Which thickness of a film with (110) faces gives BeO (P4_2/mnm) an electron affinity of 1.411 eV, within 0.009 eV? Calculations with HSE06@PBE, carried out in GPAW, settle this. All calculations start from structures that had been relaxed with PBEsol. No settings other than 4.9, 8.2, 11.4 and 14.7 Å can be run.

The search begins at 8.2 Å, which yields 1.443 eV. The result lies above the target. A single run gives no direction, so the next run is at 11.4 Å. This yields 1.405 eV. This result is within the tolerance. No further run is needed.